Here we go through 8 crystals of space group Pmm2 that contain palladium, calculating the transverse speed of sound of one at a time with MACE-MPA-0 in MACE, until one reaches 2.078 km/s within 0.040 km/s.

Earlier calculations give the volume per atom for every candidate, as listed here.

| candidate | volume per atom (Å³) |
|---|---|
| MnFe2Ni6Pd3 | 12.571 |
| NiPdSiGe | 13.846 |
| MnFe2Ni7Pd2 | 12.127 |
| Ti2CuPd | 15.009 |
| MnCoCuPd | 13.239 |
| Fe2Ni6Pd3Pt | 12.754 |
| Ti2AgPd | 16.309 |
| FeNiCuPd | 12.786 |

Among crystals of space group Pmm2 that contain palladium, a larger volume per atom has in earlier results mostly gone with a lower transverse speed of sound, and we use this to pick the next candidate.

Our first choice is MnFe2Ni6Pd3, with a result of 3.058 km/s. We need a lower value, so we choose Ti2CuPd with its larger volume per atom of 15.009 Å³. It gives 2.081 km/s. So this is the crystal that matches the target of 2.078 km/s, and the search ends.